For Cs2AgBiBr6 (Fm-3m), we search for the biaxial strain in the plane normal to [001] that gives a band gap of 1.33 eV within 0.01 eV. The calculations use PBE in the unnamed plane-wave code. The available settings are -3, -2.25, -1.5, -0.75 and 0 %, and no others.

We start at −3 % and obtain 1.12 eV. A first result below the target at the outermost setting leaves only one direction open. The search therefore turns to −2.25 % and finds 1.17 eV. A straight line through the last two runs reaches the target at about +0.15 %. The nearest available setting is 0 %, and it gives 1.33 eV. With this value inside the tolerance, no further run is needed.